The task is set for ZrSiO (P4/nmm). At which biaxial strain in the plane normal to [001] does its volume per atom come to 13.96 Å³, within 0.03 Å³? Calculations with PBE in the unnamed plane-wave code are used to answer this. Available settings: -0.25, 0, +1.01 and +2.69 %. No other settings can be run.

A first run at 0 % gives 13.39 Å³.

The present value is too low. The side to search is set by a known relation: stretching a crystal usually gives it more volume. Accordingly +2.69 % is used. It yields 13.97 Å³.

The target of 13.96 Å³ is therefore reached within the tolerance. The search stops here.

Interpolated between runs, the exact value 13.96 Å³ would lie at about +2.644 %.